**SnO (Pmn2_1): finding the strain along [001] under uniaxial stress that gives a chosen uniaxial stress**

I looked for the strain along [001] under uniaxial stress at which SnO (Pmn2_1) has a uniaxial stress of -0.247 GPa, allowing 0.020 GPa either way, and used PBE+D3(BJ) in the unnamed code for every run. The settings are limited to -2, -1, +1 and +2 %, so any run has to use one of them.

I started at +1 %, which gave 0.107 GPa. At this point the result was too high. It is known that more stretching needs more tensile stress, and that told me which side to search on. The next setting was -2 %, with a result of -0.250 GPa. Since this lies within the tolerance, no further runs were needed. The search took two runs in total.